The task is to find, among 13 crystals that contain lithium, a crystal whose formation energy is -2.2284 eV/atom, to within 0.1000 eV/atom. Each candidate is calculated in turn with MACE-MPA-0 in MACE 0.3.16. The table below lists the mean nearest-neighbour distance of each candidate, taken from earlier calculations.

```
candidate           mean nearest-neighbour distance (Å)
LiVS2 (P-3m1)                                    2.4620
Li2CdSi2Sn (R3m)                                 2.6318
LiTiO3 (P4mm)                                    1.9155
LiLaTi2O6 (P4/mmm)                               2.0939
Li2NbSbO6 (R3)                                   1.9906
Li4Au2SnPb (R3m)                                 2.8132
LiNbO3 (Cmcm)                                    1.9260
NaLiS2 (P-6m2)                                   2.4649
LiNbSe3 (R3c)                                    2.5017
Li2CdSiSe4 (I-4)                                 2.4251
LiCuSi2 (Cmcm)                                   2.4620
Li6IClO2 (P4/mmm)                                2.1672
LiBiO2 (R-3m)                                    2.4039
```

The choice is guided by earlier results for crystals that contain lithium. In these, a larger mean nearest-neighbour distance mostly comes with a higher formation energy. The search starts with Li2CdSi2Sn, which gives -0.0719 eV/atom. This is too high, so a crystal with a smaller mean nearest-neighbour distance comes next: Li2NbSbO6, with 1.9906 Å. It gives -2.1943 eV/atom. This crystal therefore meets the target, and the search stops after two runs.